The aim is to find the strain along [100] under uniaxial stress at which the volume per atom of AlGa2As3 (I-4m2) equals 23.063 Å³, within a tolerance of 0.020 Å³. The calculations use r2SCAN in VASP 6.6.1. The set of settings at which calculations were possible is limited to 0, +0.75, +1.5 and +2.25 %.

At 0 %, the initial run yields 22.830 Å³.

Given that the present result is too low, and given that stretching a crystal usually gives it more volume, the appropriate next setting is +1.5 %. It gives 23.011 Å³.

On a linear estimate from the last two points, the target should be reached at roughly +1.93 %. At +2.25 %, the nearest setting available, the calculation gives 23.100 Å³.

The search ends without a suitable setting. Although 23.063 Å³ lies between the results for +1.5 % and +2.25 %, which are adjacent among the available settings, both fall outside the tolerance. Of these, +2.25 % comes closest, giving 23.100 Å³, and a straight line between the two results would reach the target near +1.94 %.

The following table gathers the runs described in this section, listed in the order in which they were performed.

```
strain (%)  volume per atom (Å³)
0                         22.830
1.5                       23.011
2.25                      23.100
```